This section reports on a search among 10 crystals of space group C2/c for one with a mean nearest-neighbour distance of 2.145 Å, with a tolerance of 0.030 Å. Each candidate is calculated in turn with PBE in the unnamed code.

The mean atomic mass of each candidate is already known and is listed in the following table.

```json
[
  {"candidate": "VAgO3", "mean atomic mass (u)": 41.4},
  {"candidate": "CaGa4O7", "mean atomic mass (u)": 35.9},
  {"candidate": "Co4B3", "mean atomic mass (u)": 38.3},
  {"candidate": "SrCa2", "mean atomic mass (u)": 55.9},
  {"candidate": "AuSbS3", "mean atomic mass (u)": 83.0},
  {"candidate": "FeSiO3", "mean atomic mass (u)": 26.4},
  {"candidate": "YScAlN3", "mean atomic mass (u)": 33.8},
  {"candidate": "Li2SnO3", "mean atomic mass (u)": 30.1},
  {"candidate": "NaBiO2", "mean atomic mass (u)": 66.0},
  {"candidate": "Cr2F5", "mean atomic mass (u)": 28.4}
]
```

Within crystals of space group C2/c, earlier results suggest that the mean nearest-neighbour distance is mostly larger where the mean atomic mass is higher. The candidates are chosen with this in mind.

The search started from SrCa2, for which the calculated mean nearest-neighbour distance is 3.988 Å. As the value is too high, the search moved to a lower mean atomic mass, taking FeSiO3 (26.4 u). The outcome was 1.714 Å. Joining the last two results by a straight line gives a mean atomic mass of about 32.0 u for the target. Among those left, YScAlN3 (33.8 u) is nearest, and its result was 2.145 Å. The result matches the target of 2.145 Å, so this is the crystal that was looked for.